Screening crystals that contain germanium for a crystal with a given minimum direct gap

Which of 11 crystals that contain germanium has a minimum direct gap of 0.43 eV, within 0.10 eV? We answer this by calculating candidates one by one with PBE+D3(BJ) in SIESTA. The following table gives the known mean atomic mass for every candidate.

\begin{tabular}{lrr}
\hline
candidate & structure & mean atomic mass (u) \\
\hline
Si2GeSn3N8 & Pm & 43 \\
KAgGeS3 & P2\_1 & 53 \\
CsGeBr2Cl & Cm & 80 \\
Mg2GeH2O5 & Imm2 & 20 \\
Mg3GeO4 & Cmmm & 26 \\
CaGeO3 & R-3c & 32 \\
GeSiC2 & P3m1 & 31 \\
GeP & C2/m & 52 \\
GeSnSe3S & Cm & 77 \\
Mg2GeSnO6 & R3 & 34 \\
LiAgGeS3 & P2\_1 & 47 \\
\hline
\end{tabular}

Earlier results help here. Among crystals that contain germanium, those whose mean atomic mass is higher mostly have a minimum direct gap that is smaller, and this guides the choice.

The first candidate is LiAgGeS3, and its minimum direct gap comes out as 1.66 eV. Being above the target, this points to a higher mean atomic mass, so we try GeSnSe3S at 77 u. It yields 0.43 eV. This is the crystal that was sought, so the search ends here.